Here is how I searched 10 crystals that contain boron for a formation energy of -1.4189 eV/atom, within 0.0400 eV/atom. The runs used LDA in Quantum ESPRESSO, one candidate at a time.

Here are the candidates with their known mean atomic masses:

```
candidate            mean atomic mass (u)
ScAl2BN4 (P3m1)                        21
Ga2BP3 (P3m1)                          41
KLi2BN2 (I4/mmm)                       15
Ga2BSb3 (P3m1)                         86
B3SbAsP (P3m1)                         43
Ga2BAs3 (P3m1)                         63
YPt3B (R-3m)                          137
YB6 (Pm-3m)                            22
CuBSeS (I2_12_12_1)                    46
Al2B3P3N2 (Cm)                         21
```

Earlier results for crystals that contain boron show that those with a higher mean atomic mass mostly have a higher formation energy. I used that to pick the next candidate.

The first candidate was Ga2BP3. Its formation energy came out at -0.2022 eV/atom. The result was above the target. So I went to a lower mean atomic mass and chose ScAl2BN4 (21 u). That gave -1.4144 eV/atom. This one fits, so I stopped here.